The question is at which biaxial strain in the (0001) plane the volume per atom of Ag3BO3 (R-3c) reaches 14.41 Å³, within 0.01 Å³. I answered it with PBE calculations in VASP 6.6.1. The settings available are -0.75, 0, +0.75 and +1.5 %. No other values can be run.

The first run, at 0 %, gives 14.38 Å³.

This falls short of the target. To find out which way to move, the next run is at -0.75 %, and it comes out at 14.41 Å³.

That is within the tolerance, so the search stops here.